Screening films that contain silicon for a target ionisation energy

Target: an ionisation energy of 6.94 eV, within 0.10 eV, among 8 films that contain silicon. Candidates are calculated sequentially with AM05 in SIESTA. The geometries used here were obtained from an earlier relaxation with r2SCAN. Earlier calculations give the following values of band gap for the candidates.

\begin{tabular}{lrrr}
\hline
candidate & crystal structure & film & band gap (eV) \\
\hline
Si3Sn(100) & C2/m & 6.6 Å, H-capped & 1.17 \\
Ti2Pt2SiGe(11-20) & R3m & 10.4 Å & 0.15 \\
SiGeO4(001) & P2\_1/c & 7.0 Å & 2.91 \\
Si2Ge3Sn(010) & Imm2 & 18.2 Å, H-capped & 0.58 \\
Y2Si2O7(010) & P2\_1/c & 5.4 Å & 3.88 \\
ZnSiAsP(010) & Cc & 3.9 Å & 1.30 \\
SiGe2(101) & I4\_1/amd & 3.9 Å, H-capped & 2.08 \\
SiO2(001) & C2/c & 3.4 Å & 4.90 \\
\hline
\end{tabular}

Among films that contain silicon, a larger band gap has mostly gone with a higher ionisation energy in earlier results. The search uses this to decide which candidate to try.

The first candidate is Ti2Pt2SiGe(11-20), with a calculated ionisation energy of 3.88 eV.

The result lies below the target. We therefore move to a larger band gap and try SiGeO4(001) (2.91 eV), which gives 6.88 eV.

This crystal meets the target of 6.94 eV, which concludes the search after two runs.